Adjustment of pressure to reach the required volume per atom of Pd3Ir (P-6m2)

This memo records a search for the pressure at which Pd3Ir (P-6m2) has a volume per atom of 13.91 Å³, within 0.01 Å³, using LDA in Quantum ESPRESSO. Only the settings 0, 2, 4 and 6 GPa can be run.

At 0 GPa, the first result is 14.11 Å³. The current value is too high. Since pressure lowers the volume per atom, the next run uses 4 GPa. It gives 13.91 Å³. The target of 13.91 Å³ is met within tolerance, and the search stops here.